Screening crystals with the rock-salt structure by maximum zone-centre phonon frequency without LO shift

Using HSE06 in the unnamed code, we search 10 crystals with the rock-salt structure for one with a maximum zone-centre phonon frequency without LO shift of 245 cm⁻¹, allowing a deviation of 20 cm⁻¹. Candidates are calculated one at a time.

For every candidate, the mean atomic mass is already known. It is given in the following table.

```
candidate  mean atomic mass (u)
ZnSe                      72.18
ZnS                       48.72
HgS                      116.33
ZrO                       53.61
PbTe                     167.40
TaC                       96.48
PbS                      119.63
PbSe                     143.09
TaO                       98.47
CdO                       64.20
```

We can narrow the search with a trend seen in earlier results for crystals with the rock-salt structure: those with a higher mean atomic mass mostly have a lower maximum zone-centre phonon frequency without LO shift. The first candidate is ZrO, with a maximum zone-centre phonon frequency without LO shift of 412 cm⁻¹. Since the result is above the target, we look for a higher mean atomic mass. TaC, at 96.48 u, gives 570 cm⁻¹. For TaC, the value moved away from the target, contrary to the rule of thumb. This shows that the mean atomic mass does not decide everything, and we continue. Since the result is above the target, we look for a higher mean atomic mass. PbTe, at 167.40 u, gives 21 cm⁻¹. The linear estimate from the last two results is a mean atomic mass of about 138.46 u. The closest remaining candidate is PbSe, with 143.09 u, and it yields 28 cm⁻¹. The value falls short of the target, so we go to a lower mean atomic mass. For TaO (mean atomic mass 98.47 u), the result is 239 cm⁻¹. That is close enough to 245 cm⁻¹, and the search among the crystals is complete.